### The band gap of crystals of four elements: looking for a match

Among 11 crystals of four elements, the search is for a crystal with a band gap of 0.825 eV, allowing 0.050 eV. Each candidate's band gap is computed in turn with PBE in FLEUR MaX-R8.1. Before these calculations, the structures were relaxed with a different method, PBEsol.

For each candidate, the mean atomic mass is available in advance, as shown here.

```
candidate,structure,mean atomic mass (u)
Mg2HfSnO6,P4/mmm,44.18
MgZnTl2H6,Fm-3m,50.45
NaLaPb2O6,I-42m,67.23
Ba2NbFeO6,P4/mmm,51.94
Hf2GeSnO8,Immm,56.36
Y2ScInN4,P2/m,49.20
HfRuMoN3,I4mm,69.59
TiVMnCo,P4mm,53.17
YScInN3,Cmmm,48.45
Sc2AlInN4,Pmm2,35.97
Co2NiPtSi4,Pm,60.50
```

The choice of candidates is guided by a trend seen in earlier results for crystals of four elements, in which a higher mean atomic mass is mostly accompanied by a smaller band gap. For NaLaPb2O6, the first crystal examined, the result is 0.183 eV. The last result lies below the target, which points to a crystal with a lower mean atomic mass. Co2NiPtSi4, at 60.50 u, produces 0.000 eV. Contrary to expectation, Co2NiPtSi4 lies further from the target. The mean atomic mass alone does not decide the outcome, and the search goes on. With the value below the target, YScInN3 is chosen for its lower mean atomic mass of 48.45 u. Its result is 0.580 eV. A linear estimate from the last two results gives a mean atomic mass of about 43.36 u. Mg2HfSnO6 is nearest among those left. Its mean atomic mass is 44.18 u, and it gives 0.841 eV. With this value close to 0.825 eV, the search has found its crystal after four runs.